Goal: a lattice parameter a of 5.00 Å for Si5Ge3C4 (Pm), within 0.03 Å, by choosing the share of Ge replaced by Sn. Method: PET-MAD-S 1.6, run in UPET. Runs are available only at 0, 33.3, 66.7 and 100 %.

At 0 %, the first run yields 4.92 Å. The search starts at the edge of the range of settings. That first value is already too low. So every remaining candidate lies on one side. Next comes 66.7 %. The result is 5.19 Å. A linear estimate from the last two runs points to about 20 %. The closest setting we can use is 33.3 %. The result there is 4.99 Å. This falls within the tolerance. No further runs are needed.